The aim here is to find the shear strain between [0001] and [1-100] that gives ScTlS2 (P6_3/mmc) a band gap of 0.607 eV within 0.007 eV. All calculations were done with PBEsol in the unnamed code. Only 0, +1.8, +3.6 and +5.4 % can be used as settings.

A first run at +1.8 % results in 0.721 eV.

The value is too high. Since one run alone does not indicate the direction, I tried +3.6 % next and obtained 0.667 eV.

A linear estimate from the last two points gives about +5.6 %, so I chose the nearest available setting, +5.4 %. This yields 0.609 eV.

This falls within the tolerance, which ends the search after three runs.